# Search over the pressure for a desired mean nearest-neighbour distance of CaLaTi2O6 (Fm-3m)

The question here is at which pressure the mean nearest-neighbour distance of CaLaTi2O6 (Fm-3m) reaches 2.1217 Å, within 0.0010 Å. We answer it with PBE+U+SOC calculations in the unnamed code. The calculations are restricted to the following settings: 0, 1.5, 3, 4.5 and 6 GPa.

Starting at 0 GPa, we obtain 2.1276 Å. With the value too high, the choice of the next setting follows from the fact that pressure usually brings the atoms closer together. Accordingly, 3 GPa is tried next, and it yields 2.1160 Å. From a straight line through the latest two values, the target falls at roughly 1.5 GPa. Running the nearest setting, 1.5 GPa, gives 2.1217 Å. This is within the tolerance, and the search ends with three runs in total.

The table below lists all runs described above, in the order in which they were made.

\begin{tabular}{lr}
\hline
pressure (GPa) & mean nearest-neighbour distance (Å) \\
\hline
0 & 2.1276 \\
3 & 2.1160 \\
1.5 & 2.1217 \\
\hline
\end{tabular}